TiCo3Ru3Mo (P4mm): pressure required for a target lattice parameter c

Calculations with r2SCAN in VASP determine at which pressure the lattice parameter c of TiCo3Ru3Mo (P4mm) reaches 7.3947 Å within 0.0030 Å. Computations were restricted to 0, 2, 4 and 6 GPa.

We start at 0 GPa, which gives 7.4113 Å. As pressure usually shortens the lattice parameters and the result so far is too high, the search moves to 2 GPa, giving 7.3937 Å.

The result matches the target of 7.3947 Å within tolerance, and no further runs are needed. Between the runs, interpolation gives about 1.89 GPa for exactly 7.3947 Å.